Search among crystals of space group Cm for a target band gap

The aim was to find, among 13 crystals of space group Cm, one whose band gap is 0.4 eV to within 0.1 eV. I used PBE in GPAW and calculated one candidate at a time. All calculations start from structures that I relaxed earlier with PBEsol. Below, each candidate is listed with its known mean atomic mass.

```json
[
  {"candidate": "W4MoSi7Ge3", "mean atomic mass (u)": 83},
  {"candidate": "AlGa5AsP5", "mean atomic mass (u)": 50},
  {"candidate": "TaNb2P3", "mean atomic mass (u)": 77},
  {"candidate": "KYCd2Cl8", "mean atomic mass (u)": 53},
  {"candidate": "Zr2SiC3", "mean atomic mass (u)": 41},
  {"candidate": "Y2Al3GaN6", "mean atomic mass (u)": 34},
  {"candidate": "NiPdPt2Ir4Si8", "mean atomic mass (u)": 97},
  {"candidate": "AlGa4InAs6", "mean atomic mass (u)": 73},
  {"candidate": "NaLiGe4N6", "mean atomic mass (u)": 34},
  {"candidate": "SiSn2C3", "mean atomic mass (u)": 50},
  {"candidate": "ZnHg3Te4", "mean atomic mass (u)": 147},
  {"candidate": "Mn2BiSbSe4I2", "mean atomic mass (u)": 101},
  {"candidate": "Sc3AlGa2N6", "mean atomic mass (u)": 32}
]
```

I relied on a trend seen in earlier results for crystals of space group Cm: where the mean atomic mass is higher, the band gap mostly falls.

A first run for NiPdPt2Ir4Si8 gives 0.0 eV.

Since the result is too low, the next candidate has a lower mean atomic mass. I chose W4MoSi7Ge3 (83 u), which gives 0.0 eV.

Too low, so I looked for a lower mean atomic mass and took AlGa4InAs6 (73 u). The result is 0.5 eV.

This crystal meets the target of 0.4 eV, and I ended the search here.